# Films with (11-20) faces that contain oxygen screened by electron affinity

This search looks among 8 films with (11-20) faces that contain oxygen for an electron affinity of 4.5 eV within 0.1 eV. Candidates are taken one by one, and each is calculated with AM05 in SIESTA 5.4.2. Before these calculations, all structures were relaxed with a different method, PBEsol.

For each candidate, the band gap is available from earlier calculations:

```
candidate         crystal structure    film  band gap (eV)
LuYO3(11-20)               P6_3/mmc   5.5 Å            2.6
NbCuO3(11-20)                  R-3c   7.7 Å            1.0
CdAs2O6(11-20)                P-31m   9.8 Å            1.4
CdSnO3(11-20)                   R-3   5.5 Å            1.4
InAgGe2O6(11-20)                R-3  10.4 Å            1.3
InGaZnO4(11-20)                 R3m   6.6 Å            1.7
Al2O3(11-20)                    R3m   9.0 Å            3.3
Li2TaNbO6(11-20)                R-3  10.3 Å            3.1
```

Earlier results for films with (11-20) faces that contain oxygen show that those with a larger band gap mostly have a smaller electron affinity, and we use this to guide the choice. First, LuYO3(11-20) is calculated, with a result of 1.3 eV. The result lies below the target, so we pick NbCuO3(11-20), whose band gap of 1.0 eV is smaller. Its result is 4.5 eV. That is within the tolerance, so the search ends with this crystal.